Goal: among 9 crystals that contain sodium, one with a maximum zone-centre phonon frequency without LO shift of 218 cm⁻¹, within 8 cm⁻¹. I run LDA in VASP 6.6.1 on the candidates one after the other.

The volume per atom for every candidate is known from previous runs. Here they are:

| candidate | volume per atom (Å³) |
|---|---|
| NaYSe2 (R-3m) | 24.00 |
| NaAlGe (half-Heusler) | 20.30 |
| NaMoS3 (cubic perovskite) | 20.23 |
| NaAu3S2 (Fd-3m) | 19.29 |
| NaLi2Sb (Heusler) | 18.48 |
| Na3Pb2 (C2/m) | 28.57 |
| NaAg2SbS4 (I-42m) | 23.71 |
| NaLaO2 (R-3m) | 15.27 |
| Na3ClO (Pm-3m) | 16.88 |

Among crystals that contain sodium, a larger volume per atom has mostly gone with a lower maximum zone-centre phonon frequency without LO shift in earlier results, so I let that guide the choice.

I started with NaAlGe and got 274 cm⁻¹.

Too high. I moved to NaAg2SbS4, whose volume per atom is larger (23.71 Å³), and got 360 cm⁻¹.

The rule of thumb fails for NaAg2SbS4: the result moved away from the target. There is more to it than the volume per atom. To bring the value down I chose Na3Pb2, whose volume per atom of 28.57 Å³ is larger. Its result is 166 cm⁻¹.

That is too low, so next is a crystal with a smaller volume per atom: NaYSe2, at 24.00 Å³. It gives 221 cm⁻¹.

Good enough: this crystal meets the target, and it took four runs.